Biaxial strain in the (001) plane as a route to a target volume per atom in YIn3 (Cu3Au type)

At what biaxial strain in the (001) plane does the volume per atom of YIn3 (Cu3Au type) reach 24.67 Å³ within 0.02 Å³? Runs with PET-MAD-S 1.6 in UPET settle this. Calculations are available only at 0, +0.5, +1 and +1.5 %, so the answer must be chosen from these settings.

In the first run, at 0 %, the value obtained is 24.54 Å³.

The value so far is too low. Since stretching a crystal usually gives it more volume, the next run uses +0.5 %, which gives 24.66 Å³.

This agrees with the target of 24.67 Å³ within the tolerance, so the search ends after two runs.